Which of the crystals with the fluorite structure has the wanted maximum zone-centre phonon frequency without LO shift

Question: which of 9 crystals with the fluorite structure has a maximum zone-centre phonon frequency without LO shift of 207.9 cm⁻¹, within 4.0 cm⁻¹? The maximum zone-centre phonon frequency without LO shift is calculated with LDA in Quantum ESPRESSO, one candidate at a time.

Earlier calculations give the mean nearest-neighbour distance of each candidate:

```
candidate,mean nearest-neighbour distance (Å)
PbF2,2.5155
GeF2,2.3295
NiSi2,2.3152
SnF2,2.4749
RuSi2,2.4233
CdF2,2.2986
CaCl2,2.8220
ScH2,2.0283
CaF2,2.3060
```

In earlier results for crystals with the fluorite structure, mean nearest-neighbour distances and maximum zone-centre phonon frequencies without LO shift mostly move in opposite directions. A larger mean nearest-neighbour distance thus suggests a lower maximum zone-centre phonon frequency without LO shift. The first candidate is RuSi2. Its maximum zone-centre phonon frequency without LO shift comes out as 269.7 cm⁻¹. Too high, so next a crystal with a larger mean nearest-neighbour distance: PbF2, at 2.5155 Å. It gives 260.8 cm⁻¹. To lower the result, the next crystal has a larger mean nearest-neighbour distance: CaCl2, 2.8220 Å, giving 206.1 cm⁻¹. That is the crystal we were looking for, found after three runs.